The question considered here is the biaxial strain in the (0001) plane at which Ga2In5As6P (R3m) attains a volume per atom of 26.345 Å³, with a tolerance of 0.050 Å³. Calculations with GFN1-xTB, carried out in tblite, are used to answer it. Calculations are available only at -1.5, -0.75, 0, +0.75 and +1.5 %.

Starting at -0.75 %, the calculation gives 25.868 Å³. Stretching a crystal usually gives it more volume, as is known. As the value so far is too low, the search continues with +0.75 %, which produces 26.331 Å³. The value is thus close enough to the target of 26.345 Å³, and the search concludes.